**Tuning the in-plane stress of BaSr2Ti3O9 (P4/mmm) by biaxial strain in the (001) plane**

Calculations with rigid-ion Morse in LAMMPS are used to determine the biaxial strain in the (001) plane at which BaSr2Ti3O9 (P4/mmm) has an in-plane stress of 1.77 GPa, within 0.40 GPa. Runs can be carried out at -1.6, -0.8, +0.8 and +1.6 %, and at no other settings.

The search begins at −1.6 %, where the result is −4.14 GPa. Given that more stretching needs more tensile stress, and that the present value is too low, the setting −0.8 % follows. Its result is −2.00 GPa. A linear estimate based on the last two results gives about +0.61 %. At +0.8 %, the nearest available setting, the value is 1.87 GPa. In total three runs were needed, as this result falls within the tolerance.